Objective: find the biaxial strain in the (0001) plane at which the mean nearest-neighbour distance of SiGe (P3m1) reaches 2.4068 Å within 0.0010 Å. Each run is a Tersoff calculation in LAMMPS 22 Jul 2025. Runs are available only at the following settings: 0, +1, +2 and +3 %.

At 0 %, the calculated value is 2.3860 Å. As stretching a crystal usually moves its atoms apart, a value that is too low indicates on which side to continue. The next run uses +2 % and yields 2.4007 Å. The last two results, joined by a straight line, put the target near +2.8 %. The run is made at +3 %, the closest available setting, and gives 2.4069 Å. At +3 %, with 2.4069 Å, the condition is fulfilled, and the search ends after three runs.